### Finding the pressure that gives AlGaCO (R3m) a chosen density

At which pressure does the density of AlGaCO (R3m) reach 4.89 g/cm³, within 0.03 g/cm³? We answer this with calculations using PBEsol in VASP 6.6.1. Only a fixed set of settings is available. These are 0, 5, 10 and 20 GPa.

At 5 GPa, the first run gives 4.51 g/cm³. Our value is too low. It is known that pressure raises the density. This points to 10 GPa as the next setting. With 10 GPa, the value is 4.65 g/cm³. Draw a straight line through the last two results. It meets the target near 18.6 GPa. The closest setting we can use is 20 GPa, which gives 4.90 g/cm³. The value lies within the tolerance. We stop after three runs.